This search covered 16 films with (110) faces and sought an electron affinity of 5.100 eV, within 0.100 eV. Each candidate was calculated individually with r2SCAN+rVV10 using the unnamed code.

Earlier calculations had provided the band gap for every candidate, as summarised in the following table.

```
candidate      crystal structure    film  band gap (eV)
AlN(110)             zinc blende   9.3 Å           3.10
MgO(110)               rock salt  11.9 Å           2.66
MgZnTe2(110)               I-42d  11.1 Å           2.50
AlWO4(110)                  C2/m   4.8 Å           1.31
YPO4(110)               I4_1/amd  12.2 Å           5.44
PbS(110)               rock salt  18.8 Å           0.33
LuVO4(110)              I4_1/amd   5.0 Å           3.43
BP(110)              zinc blende  20.9 Å           0.58
SrGeF6(110)                Fm-3m   8.9 Å           5.52
Ti3Pb2O8(110)               C2/m  10.6 Å           2.70
YScInN3(110)                I4mm   4.7 Å           0.93
HfO2(110)               P4_2/mnm  10.4 Å           3.24
InAgS2(110)               Pna2_1  10.6 Å           1.13
PbTe(110)              rock salt   4.5 Å           1.37
CaF2(110)               fluorite  15.1 Å           6.49
Si2N2O(110)               Cmc2_1   9.4 Å           4.21
```

Candidates were chosen according to earlier findings for films with (110) faces, in which a larger band gap mostly accompanied a smaller electron affinity.

First, 2.577 eV was obtained for SrGeF6(110). The value lay below the target, and the search moved to a smaller band gap. The candidate AlWO4(110), with a band gap of 1.31 eV, gave 3.856 eV. To raise the result, we selected BP(110), whose band gap of 0.58 eV was smaller, and obtained 5.113 eV. This crystal was therefore identified as the one sought, and the search ended after three runs.